The goal is to find the strain along [0001] under uniaxial stress at which the mean nearest-neighbour distance of ScTlMo2O8 (P-3m1) comes to 1.880 Å, give or take 0.001 Å. The tool for this is PBEsol, run in VASP. The calculations could be run only at -2.4, -1.2, 0, +1.2 and +2.4 %.

At 0 %, the first calculation yields 1.885 Å.

A known effect guides the next step: stretching a crystal usually moves its atoms apart. The value so far is too high. So the search moves to -2.4 %. That run gives 1.880 Å. It lies within the tolerance of the target. No further run is needed.